This search runs through 11 crystals of space group C2 that contain arsenic to find a band gap of 0.55 eV, allowing 0.05 eV. Calculations with r2SCAN in VASP are done for one crystal at a time. Known values of mean atomic mass for the candidates are listed below.

| candidate | mean atomic mass (u) |
|---|---|
| Nb4AsN3 | 61.07 |
| Ta3Nb2VAs3P3 | 91.44 |
| Al2B3As5 | 46.10 |
| AlIn3As2N2 | 68.66 |
| AlGaInSbAs2 | 80.52 |
| TaNb3As2P2 | 83.93 |
| Ta2Nb2AsP3 | 89.44 |
| ZnSiSbAs | 72.54 |
| Zn2Ge2AsP3 | 55.48 |
| Al3Ga3In2As8 | 69.95 |
| AlIn3Sb2As2 | 95.60 |

Previous results for crystals of space group C2 that contain arsenic relate the two properties. Those with a higher mean atomic mass mostly have a smaller band gap, and this directs the choice.

The search starts with Al3Ga3In2As8, which gives 0.93 eV.

The value lies above the target. Next comes AlGaInSbAs2, which has a higher mean atomic mass, namely 80.52 u, and gives 0.52 eV.

This is the crystal sought. The search ends after two runs.